We want the biaxial strain in the (001) plane at which the band gap of Ba2TaBiO6 (C2/m) comes to 2.47 eV, give or take 0.01 eV. Calculations with optB88-vdW in CP2K should tell us. Structural relaxation was done separately and earlier, with PBEsol. We can run the calculations at -1, -0.5, 0, +0.5 and +1 % and at no other settings.

The first run, at -1 %, gives 2.41 eV. Too low at the very first setting, which was already at the edge of the range. So the search can only continue on one side, and 0 % is the next stop. It returns 2.53 eV. A straight line through the last two runs reaches the target at about -0.50 %. The nearest available setting is -0.5 %, which gives 2.47 eV. Good enough: it is inside the tolerance band around 2.47 eV, so no further runs are needed.

For reference, here are all the runs described above, in the order they were made:

| strain (%) | band gap (eV) |
|---|---|
| -1 | 2.41 |
| 0 | 2.53 |
| -0.5 | 2.47 |